The task is to find the strain along [0001] under uniaxial stress at which Hf2TlC (P6_3/mmc) has a uniaxial stress of -5.1 GPa, within 0.8 GPa. The runs use r2SCAN in GPAW. The set of possible settings is fixed. It consists of -3, -1.5, +1.5 and +3 %.

The first run is at -1.5 %. It gives -3.5 GPa. Because more stretching needs more tensile stress and the current value is too high, the next setting to try is -3 %. This yields -7.4 GPa. The search ends without a match. The target -5.1 GPa falls between the results for -3 % and -1.5 %, two neighbouring settings. Neither lies within the tolerance. -1.5 % comes closest, at -3.5 GPa. Linear interpolation puts the target near -2.1 %.